Search among crystals of space group P3m1 that contain oxygen for a crystal with a given elastic constant C11

This search looked for a crystal among 12 crystals of space group P3m1 that contain oxygen whose elastic constant C11 was 260 GPa to within 3 GPa. Each candidate was calculated separately with MACE-MPA-0 in MACE.

Values of formation energy for each candidate, taken from earlier calculations, were as follows.

```
candidate,formation energy (eV/atom)
ZnCdO2,-1.314
LaYSc2O6,-3.510
LaGdSeO2,-3.204
CdCu3O4,-0.656
Zn3HgO4,-1.217
Lu2YSc3O9,-3.633
MgZn2Cd3O6,-1.513
Mg3Zn3Cd2O8,-1.883
CeLuO3,-3.577
LaEuO3,-3.225
LiYSO,-2.342
CdCu2O3,-0.702
```

Candidates were picked using a trend seen in earlier results for crystals of space group P3m1 that contain oxygen, where those with a higher formation energy mostly showed a lower elastic constant C11. The search began with Mg3Zn3Cd2O8, whose elastic constant C11 came out as 149 GPa. The result was below the target, so the next candidate had a lower formation energy. This was Lu2YSc3O9 (-3.633 eV/atom), which gave 259 GPa. The tolerance was met with this crystal, and the search ended.